Target: a band gap of 0.423 eV, within 0.100 eV, among 12 crystals of space group C2/m. Each candidate is calculated in turn with r2SCAN in VASP 6.6.1. Relaxation of the crystal structures had been carried out with PBE beforehand.

Each candidate's mean atomic mass is available beforehand, as listed here.

| candidate | mean atomic mass (u) |
|---|---|
| Ag2SiPbS4 | 72 |
| CaBe2AsP | 33 |
| LiTl2Bi3Se6 | 126 |
| ScBiN2 | 70 |
| Bi | 209 |
| Ti4Si3Ge | 44 |
| MgGeO3 | 29 |
| AlGaS3 | 39 |
| MgGeO2 | 32 |
| Sr2ZrRuO6 | 46 |
| La2Al2Au6SiSn | 138 |
| Y4PClO4 | 49 |

Among crystals of space group C2/m, a higher mean atomic mass has mostly gone with a smaller band gap in earlier results, and the search uses this as a guide.

The first candidate is CaBe2AsP, and its band gap comes out as 0.903 eV. The value is above target. A higher mean atomic mass should help, so Y4PClO4 (mean atomic mass 49 u) was run next and gives 1.081 eV. Against expectation, Y4PClO4 lands further from the target. Mean atomic mass alone does not decide the outcome, and the search goes on. With the result too high, the search moves to Ag2SiPbS4, whose mean atomic mass is 72 u, a higher value. It yields 0.472 eV. Since this crystal fits, the search stops after three runs.